## The maximum zone-centre phonon frequency without LO shift of BP (wurtzite) and the biaxial strain in the (11-20) plane needed to hit the target

To see where the maximum zone-centre phonon frequency without LO shift of BP (wurtzite) comes to 803.5 cm⁻¹ within 0.9 cm⁻¹, I varied the biaxial strain in the (11-20) plane and calculated each case with PBEsol in Quantum ESPRESSO. Runs are possible only at 0, +0.75, +1.5 and +2.25 %.

At 0 %, the first result was 809.8 cm⁻¹. The value from my first run was too high, and that run had used the last setting available in that direction. That left one side only, so I tried +1.5 % and got 798.1 cm⁻¹. A straight line through the last two runs reaches the target at about +0.81 %. The nearest setting I could use was +0.75 %, and it gave 803.9 cm⁻¹. Close enough to the target, so I stopped here.

Below are all the runs I just described, in the order I made them.

```
strain (%)  max. phonon at Γ, no LO shift (cm⁻¹)
0                                          809.8
1.5                                        798.1
0.75                                       803.9
```